We looked for the strain along [010] under uniaxial stress that brings the volume per atom of AuPdSn8 (C222) to 23.46 Å³, with a tolerance of 0.02 Å³, using LDA in VASP 6.6.1. The calculations could be done at -3, -1.5, 0, +1.5 and +3 % only.

We started at 0 % and got 23.59 Å³.

So far the value is too high. We know that stretching a crystal usually gives it more volume, so the next step was -1.5 %, which gave 23.46 Å³.

This meets the target: at -1.5 %, the value is 23.46 Å³, which is close enough to 23.46 Å³. We needed two runs in total.